Target volume per atom of TaSn3Se8 (P2/m): scan over biaxial strain in the (010) plane

This search looked for the biaxial strain in the (010) plane at which TaSn3Se8 (P2/m) had a volume per atom of 26.24 Å³, within 0.04 Å³. All runs used r2SCAN+D3(BJ) in VASP 6.6.1. Calculations were possible only at -1, -0.5, 0, +0.5 and +1 %, so the search was restricted to these settings.

We started at 0 %, which gave 25.81 Å³. Because stretching a crystal usually gives it more volume, a value that was too low pointed towards +1 %. The run at +1 % gave 26.25 Å³. With this result inside the tolerance, the search was complete after two runs.